# Adjusting the Grüneisen parameter of AlSb (zinc blende) by share of Al replaced by In

This section describes a search for the share of Al replaced by In that brings the Grüneisen parameter of AlSb (zinc blende) to 0.536, within 0.005. All runs use PBEsol in VASP. Runs can be carried out at 0, 25, 50, 75 and 100 % only.

At 0 %, the starting point, the calculation returns 0.495. At the extreme setting used first, the computed value is too low. The remaining settings lie on a single side, and 50 % is taken next. It gives 0.539. The deviation from 0.536 is within the tolerance. The search is therefore complete after two runs.